Among 13 crystals that contain tin, one with a maximum zone-centre phonon frequency without LO shift within 20.00 cm⁻¹ of 141.95 cm⁻¹ is sought. Calculations are performed with PBE+D3 in CP2K for a single candidate at a time. Known values of the mean atomic mass are listed for each candidate in the table below.

```
candidate             mean atomic mass (u)
SnPbO2 (P4mm)                        89.48
SnO2 (rutile)                        50.24
Cs2SnI6 (Fm-3m)                     127.33
GeSn3C2 (Imm2)                       75.46
ZnSnSeC (I2_12_12_1)                 68.77
SnO (P4/nmm)                         67.35
SnSe2 (CdI2 type)                    92.22
SnBi4 (I4/mmm)                      190.93
CdSnN2 (P-4m2)                       64.78
SnSeS (P2/m)                         76.58
SnPbBr6 (R3)                        100.67
ZnSnBr6 (R3)                         82.94
SnPbCl6 (R3)                         67.33
```

Earlier results for crystals that contain tin show that those with a higher mean atomic mass mostly have a lower maximum zone-centre phonon frequency without LO shift. This guides the choice of candidates. The search begins with SnPbO2, which gives 429.01 cm⁻¹. The value is above the target. A higher mean atomic mass is therefore sought, and Cs2SnI6 (127.33 u) is calculated next, giving 144.30 cm⁻¹. It is thus the crystal that was sought, and the search ends here.